We look for a crystal with a formation energy of 0.191 eV/atom within 0.020 eV/atom among 9 crystals of space group Imm2. Each candidate gets its own WC calculation in GPAW.

Earlier calculations give the mean nearest-neighbour distance of each candidate, as the following table lists.

\begin{tabular}{lr}
\hline
candidate & mean nearest-neighbour distance (Å) \\
\hline
SiGe & 2.3812 \\
GaIn2Sb2P & 2.6270 \\
ZnCdHgSe3 & 2.5491 \\
GaIn2BiSb2 & 2.7633 \\
GaIn2Sb2As & 2.6658 \\
GaIn2As3 & 2.5224 \\
ZnCdHgTe3 & 2.7229 \\
SiSn & 2.4758 \\
SiC & 1.7421 \\
\hline
\end{tabular}

To choose candidates, we use a trend from earlier results: among crystals of space group Imm2, a larger mean nearest-neighbour distance mostly comes with a lower formation energy.

We start with ZnCdHgSe3, which gives -0.469 eV/atom. Too low, so we turn to a smaller mean nearest-neighbour distance and pick SiC (1.7421 Å). The result is 0.208 eV/atom. That matches the target 0.191 eV/atom within the tolerance, and the search stops at this crystal after two runs.